Here the aim is to adjust the biaxial strain in the (10-10) plane until the minimum optical phonon frequency of CaZn2P2 (P-3m1) comes within 0.90 cm⁻¹ of 100.77 cm⁻¹. Each run is a calculation with MACE-MPA-0+D3(BJ) in MACE. Only the settings -3, -1.5, 0, +1.5 and +3 % are available for the calculations.

We begin at +3 % and obtain 85.61 cm⁻¹. With the first run at an end of the range and its result too low, the remaining candidates lie on one side. +1.5 % is run next and gives 92.00 cm⁻¹. Assuming a straight line through the two most recent points, we expect the target at about -0.6 %. The run at 0 %, the nearest available setting, gives 97.89 cm⁻¹. Since the last step brought us closer without reaching the target, we continue in the same direction to -1.5 %. The result is 100.52 cm⁻¹. The result meets the target of 100.77 cm⁻¹ within the tolerance, and no further runs are needed.

All of the calculations described above are gathered below, listed in the order in which they were made.

| strain (%) | min. optical phonon at Γ (cm⁻¹) |
|---|---|
| 3 | 85.61 |
| 1.5 | 92.00 |
| 0 | 97.89 |
| -1.5 | 100.52 |